We want the pressure at which MoTe2O9 (P4/mmm) has a lattice parameter a of 3.795 Å, to within 0.003 Å, and we find it with MACE-MPA-0 calculations in MACE. Only 0, 2.5, 5 and 7.5 GPa are available as settings for the runs.

We start at 2.5 GPa and get 3.815 Å.

With the current value too high, we can use a simple physical fact. Pressure usually shortens the lattice parameters. Following this, the search moves to 5 GPa and obtains 3.796 Å. That is close enough, and the search ends.